# Biaxial strain in the (001) plane as a control parameter for the mean nearest-neighbour distance of InCuAsCl (I2_12_12_1)

Calculations at the PBEsol level with GPAW were used to find the biaxial strain in the (001) plane for which the mean nearest-neighbour distance of InCuAsCl (I2_12_12_1) equals 2.4132 Å to within 0.0010 Å. The available settings are restricted to 0, +1.2, +2.4 and +3.6 %.

A value of 2.4337 Å resulted from the initial run at +3.6 %. The value obtained so far was too high. Since stretching a crystal usually moves its atoms apart, the search moved to +1.2 %, which gave 2.4169 Å. The direction of the last step was correct, but a larger change was needed. At 0 %, a value of 2.4096 Å was found. No setting was found that meets the tolerance. The results for 0 % and +1.2 %, two neighbouring settings, lie on either side of 2.4132 Å. With 2.4096 Å, 0 % comes closest. Interpolating linearly between the two results gives an estimate of about +0.6 %.